# Locating a target band gap among crystals of space group P1 that contain oxygen

Which of the 10 crystals of space group P1 that contain oxygen reaches a band gap of 4.28 eV, within 0.10 eV? To answer this, PBEsol calculations in Quantum ESPRESSO are run for one candidate at a time.

From earlier calculations, the formation energies of the candidates are as follows.

| candidate | formation energy (eV/atom) |
|---|---|
| Li2SnS2O | -1.1833 |
| AlGa3Pb2O8 | -1.8908 |
| SiGeSO3 | -1.7875 |
| ZrSiGe2O8 | -2.3313 |
| Si3GeN4O2 | -1.4855 |
| GeCO4 | -1.3307 |
| ZrHfW2N4O4 | -1.8454 |
| SiGe3As4O2 | -0.4521 |
| LiAg3C2O6 | -1.0410 |
| Na2Ga2Si3GeO12 | -2.3601 |

Among crystals of space group P1 that contain oxygen, a higher formation energy has mostly gone with a smaller band gap in earlier results. The choice of candidates follows this trend.

The search opens with SiGeSO3, which gives 3.49 eV. Since the result is below the target, the next candidate has a lower formation energy. The choice is AlGa3Pb2O8 (-1.8908 eV/atom), which gives 3.55 eV. With the result too low, ZrSiGe2O8 is chosen for its lower formation energy of -2.3313 eV/atom. It yields 4.18 eV. Its value matches the target of 4.28 eV within the tolerance, so the search ends here.